### Finding a target electron affinity among films with (110) faces that contain sulfur

Among 9 films with (110) faces that contain sulfur, one with an electron affinity of 1.70 eV ± 0.10 eV is to be found. LAK calculations in VASP 6.6.1 are made for one candidate at a time. All structures had been relaxed beforehand, with PBEsol.

From earlier calculations, the following values of band gap are available for the candidates:

| candidate | crystal structure | film | band gap (eV) |
|---|---|---|---|
| PbSnS2(110) | P4/mmm | 8.8 Å | 0.4 |
| Sn2SeS3(110) | Imm2 | 15.7 Å | 1.0 |
| Pb3SeS2(110) | I4/mmm | 6.0 Å | 2.0 |
| Cd5Te2S3(110) | – | 10 Å, Te at the surface | 1.4 |
| SnS(110) | rock salt | 8.1 Å | 1.2 |
| Pb2SeS(110) | P4/mmm | 12.0 Å | 1.5 |
| Na2PS3(110) | C2/m | 5.6 Å | 3.6 |
| Hg2SeS(110) | – | 9 Å, S at the surface | 0.9 |
| CdS(110) | – | 10 Å, S at the surface | 2.3 |

Among films with (110) faces that contain sulfur, a larger band gap has mostly been found together with a smaller electron affinity in earlier results. The choice of the next candidate was guided by this. For Cd5Te2S3(110), the first candidate, an electron affinity of 3.69 eV is calculated. The result is above the target. Na2PS3(110), whose band gap is larger (3.6 eV), is calculated next, and 1.76 eV is obtained. The target of 1.70 eV is met by Na2PS3(110), with 1.76 eV. Two runs were needed.